## Finding the biaxial strain in the (010) plane at which ZnCdSn4O10 (Amm2) reaches a wanted volume per atom

At which biaxial strain in the (010) plane does the volume per atom of ZnCdSn4O10 (Amm2) reach 13.81 Å³, within 0.03 Å³? We answer this with PBEsol calculations in Quantum ESPRESSO. Runs can be performed at -2, -1, 0, +1 and +2 %, but not at any intermediate setting.

A first run at 0 % gives 13.66 Å³. Because stretching a crystal usually gives it more volume, a value that is too low points toward +1 %. That run gives 13.79 Å³. This lies within the tolerance, which completes the search.